This search looks among 10 point defects in crystals that contain zirconium for one whose gap between filled and empty levels is 2.51 eV within 0.20 eV, calculating candidates one by one with HSE06 in the unnamed code.

For each candidate, the distance to the site's neighbours has already been calculated, and these values are collected in the following table.

\begin{tabular}{lrrr}
\hline
candidate & crystal structure & defect & mean distance to neighbours (Å) \\
\hline
BaZrO3 & cubic perovskite & 16.7\% P & 2.61 \\
ScZrAgS4 & Imma & Cl-doped, cell of 28 atoms & 2.77 \\
ZrO2 & P4\_2/nmc & Ru-doped, cell of 48 atoms & 1.95 \\
ZrZnN2 & P3m1 & P-doped, cell of 36 atoms & 2.47 \\
Zr3TiO8 & P-43m & Bi-doped, cell of 48 atoms & 2.09 \\
LiZrAlPd & F-43m & Na-doped, cell of 32 atoms & 2.80 \\
Ba2ZrO4 & I4/mmm & S-doped, cell of 35 atoms & 2.48 \\
Zr2Te3Se & – & Sb-doped, sheet, cell of 36 atoms & 3.00 \\
ZrSiO4 & I4\_1/amd & As-doped, cell of 48 atoms & 2.13 \\
SrZrO3 & Pnma & Se-doped, cell of 40 atoms & 2.50 \\
\hline
\end{tabular}

The choice of candidates was guided by earlier results for point defects in crystals that contain zirconium, in which a larger distance to the site's neighbours mostly came with a smaller gap between filled and empty levels. The first candidate is As-doped ZrSiO4, whose gap between filled and empty levels comes out as 2.11 eV. Since the result lies below the target, we turn to a crystal with a smaller distance to the site's neighbours, namely Bi-doped Zr3TiO8 (2.09 Å), which yields 1.33 eV. The result for Bi-doped Zr3TiO8 runs against the rule of thumb and away from the target, indicating that the distance to the site's neighbours does not fully determine it. The search proceeds. With the result too low, the search moves to Ru-doped ZrO2, whose distance to the site's neighbours of 1.95 Å is smaller, and obtains 2.42 eV. The search thus ends with this crystal as the one that was sought.